We searched 9 crystals that contain silver for one with a minimum direct gap of 0.89 eV, within 0.07 eV, calculating the minimum direct gap of each candidate in turn with r2SCAN in the unnamed plane-wave code.

For each candidate, the volume per atom was available from previous calculations. These values are listed here.

```
candidate         structure  volume per atom (Å³)
AlAgS2             P6_3/mmc                19.655
TaNbAg2O6                R3                12.184
AlAgSe2            P6_3/mmc                23.177
TlAgTe                 Pnma                28.511
TlAgS                  Pnma                24.314
TaAgO3     cubic perovskite                12.398
AgP2                 P2_1/c                18.948
TlAgSe                 Pnma                24.771
AlAgO2             P6_3/mmc                11.007
```

We used a trend seen in earlier results for crystals that contain silver: a larger volume per atom mostly went with a smaller minimum direct gap. We started with TaAgO3, which gave 2.67 eV. That was too high, so a crystal with a larger volume per atom came next: TlAgSe, whose volume per atom was 24.771 Å³. It gave 0.92 eV. That result matched 0.89 eV within the tolerance, so the search stopped after two runs.